We wanted to find the number of layers at which the minimum direct gap of GaS (R-3m) came to 2.46 eV, within 0.04 eV, and answered this with PBEsol+D3(BJ) calculations in Quantum ESPRESSO 7.5. We took the crystal structures as previously relaxed with PBE+D3(BJ). The available settings were 1, 2, 3 and 4 layers, and no calculations were made between or beyond them.

At 4 layers, the first calculation gave 1.56 eV. With the first run at the end of the available range and its result too low, every remaining candidate lay on one side. We took 2 layers next and obtained 1.91 eV. The direction was right, though the step was too small. A run at 1 layer, further along, gave 2.45 eV. This fell within the tolerance, so the search was complete after three runs.